### Looking through crystals that contain barium for a given volume per atom

The task here is to find, among 10 crystals that contain barium, a crystal whose volume per atom is 12.83 Å³ within 0.60 Å³. Each candidate is calculated in turn with PBEsol in Quantum ESPRESSO. The mean atomic mass of each candidate is already known and is listed in the table below.

\begin{tabular}{lrr}
\hline
candidate & structure & mean atomic mass (u) \\
\hline
KBaF3 & cubic perovskite & 46.68 \\
Ba2AuAs & Heusler & 136.64 \\
Ba2SrTi3O9 & Cmm2 & 43.32 \\
Ba2ScHfO6 & Fm-3m & 59.41 \\
Ba2SrTi3O9 & P4mm & 43.32 \\
Ba2ZrTaO6 & Fm-3m & 64.28 \\
Ba3RuSn2O9 & P-3m1 & 59.63 \\
Ba2CaWS6 & I4/m & 69.09 \\
BaAu2 & P6/mmm & 177.09 \\
BaSrZnAs2 & P3m1 & 88.03 \\
\hline
\end{tabular}

Earlier results for crystals that contain barium show that those with a higher mean atomic mass mostly have a larger volume per atom. We use this to guide the choice among the candidates. We begin with BaSrZnAs2, whose volume per atom comes out at 28.28 Å³. Too high. Following the rule of thumb, we move to a lower mean atomic mass and calculate Ba2SrTi3O9 (P4mm) (43.32 u), which gives 12.43 Å³. This crystal therefore meets the target of 12.83 Å³ within the tolerance, and the search ends after two runs.